# Al2Ni (CdI2 type): biaxial strain in the (0001) plane required for a target volume per atom

For Al2Ni (CdI2 type), the aim is a volume per atom of 13.87 Å³, within 0.01 Å³, by adjusting the biaxial strain in the (0001) plane. Each run is calculated with SevenNet-0 in SevenNet 0.13.0. Calculations are available only at 0, +0.5, +1 and +1.5 %.

The first run, at +1 %, gives 13.94 Å³. Since stretching a crystal usually gives it more volume and the present value is too high, 0 % is the natural next setting. It yields 13.81 Å³.

Drawn through the last two runs, a straight line meets the target at about +0.46 %. The next run is at +0.5 %, the nearest setting, and gives 13.87 Å³. This falls within the tolerance, which concludes the search.